### Selecting one of the crystals of four elements by its effective electron mass

Which of 8 crystals of four elements has an effective electron mass of 0.492 mₑ, within 0.050 mₑ? The effective electron mass is calculated for one candidate at a time, with rVV10 in the unnamed code. Earlier calculations give the minimum direct gap of each candidate. The table below lists them.

| candidate | minimum direct gap (eV) |
|---|---|
| WMoTe2Se2 (P-6m2) | 0.68 |
| ScBiSb2Te6 (Cm) | 0.57 |
| PbAs2Te2O2 (R-3m) | 0.54 |
| Ca2NbBiO6 (Pmm2) | 1.92 |
| HfPtPbO4 (I4mm) | 0.74 |
| TeH5C5N3 (P-1) | 1.12 |
| AlB2AsN2 (Cm) | 1.43 |
| As4Te4SeS (P2/m) | 0.36 |

The search was guided by earlier results for crystals of four elements. In these, the effective electron mass is mostly larger where the minimum direct gap is larger.

The search starts with Ca2NbBiO6. The result is 2.057 mₑ. This exceeds the target. WMoTe2Se2 is chosen next, since its minimum direct gap of 0.68 eV is smaller. The result is 0.479 mₑ. The crystal meets the condition. The search took two runs.